The target for Cd5TeSe2S2 (I-4m2) is a band gap of 0.461 eV, within 0.006 eV. The setting to find is the strain along [001] under uniaxial stress, and PBEsol calculations in VASP 6.6.1 are used for it. Calculations can be done at -4.5, -3, -1.5 and 0 % and at no other setting.

The first run, at 0 %, gives 0.417 eV.

We started at the end of the range, and the result came out too low. That leaves settings on one side only. Next is -3 %, which gives 0.502 eV.

The last two runs, joined by a straight line, point to about -1.6 %. So the next run is at -1.5 %, the nearest setting available, and it gives 0.461 eV.

Close enough to the target of 0.461 eV. The search ends after three runs.